For Na3ClO (Pm-3m), we look for the biaxial strain in the (111) plane at which the strain normal to the plane equals -1.47 % within a tolerance of 0.10 %. The answer is found by running PET-OMAD-S calculations in UPET 0.3.1 at several settings. Because runs are possible only at -2, -1, +1 and +2 %, any setting outside this list lies beyond what the data set can address.

The initial run is made at -1 % and gives 0.69 %. The value so far was too high, and since a crystal that is stretched in a plane usually gets thinner across it, the search moved to +1 %, which gave -0.73 %.

Drawing a straight line through the two most recent results puts the target at about +2.0 %. The closest setting that can be used is +2 %, which gives -1.41 %. The result falls within the tolerance around the target -1.47 %, which ended the search after three runs.